Out of 12 germanium-doped crystals, one with a substitution energy of 0.47 eV is sought, within 0.09 eV. Each candidate is calculated in turn with MACE-MPA-0 in MACE 0.3.16.

Previous calculations provide the change in volume per atom for all candidates:

| candidate | crystal structure | defect | change in volume (%) |
|---|---|---|---|
| Ga3InP4 | Amm2 | Ge-doped, cell of 32 atoms | 0.669 |
| Al3GaIn2N6 | Cm | Ge-doped, cell of 36 atoms | 0.471 |
| SiO2 | P4_2/mnm | Ge-doped, cell of 24 atoms | 2.274 |
| HfMnBe24 | C2/m | Ge-doped, cell of 26 atoms | 3.731 |
| Al2SbAs | P-4m2 | Ge-doped, cell of 32 atoms | 0.676 |
| ThSiS | I4/mmm | Ge-doped, cell of 30 atoms | 0.356 |
| AcN | wurtzite | Ge-doped, cell of 48 atoms | 2.070 |
| Cu2Sb | P4/nmm | Ge-doped, cell of 24 atoms | −1.792 |
| AlBiO3 | R3c | Ge-doped, cell of 40 atoms | 0.008 |
| Co3RuSi4 | R3 | Ge-doped, cell of 32 atoms | 0.800 |
| WSi2 | I4/mmm | Ge-doped, cell of 27 atoms | 0.635 |
| AlGa7As8 | Pm | Ge-doped, cell of 32 atoms | 0.314 |

Earlier results for germanium-doped crystals show that those with a larger change in volume per atom mostly have a higher substitution energy. This guides the choice of the next candidate.

1. The first calculation, for Ge-doped AcN, gives 2.37 eV.
2. The result is above the target. A crystal with a smaller change in volume per atom is next, Ge-doped AlBiO3 at 0.008 %, and it gives 0.51 eV.

This is the crystal the search was aiming for.